Using PBE+D3(BJ) in Quantum ESPRESSO, runs at several settings of pressure are made until the Poisson's ratio of SnS2 (CdI2 type) lies within 0.003 of 0.299. The setting must be one of 0, 1.5, 3, 4.5 and 6 GPa, as no other runs are possible.

Starting at 0 GPa, the result is 0.236. Result of the first run: too low, at an extreme setting. That leaves the settings on one side only. Next: 3 GPa, which gives 0.275.

Drawing a straight line through the last two results puts the target at about 4.8 GPa, so 4.5 GPa is run next and gives 0.287. A straight line through the last two runs reaches the target at about 6.0 GPa. The nearest available setting is 6 GPa, which gives 0.297. Here the result meets the target of 0.299 within the tolerance, and the search is finished.

The table below collects every run from the steps above, in the order they were carried out.

| pressure (GPa) | Poisson's ratio |
|---|---|
| 0 | 0.236 |
| 3 | 0.275 |
| 4.5 | 0.287 |
| 6 | 0.297 |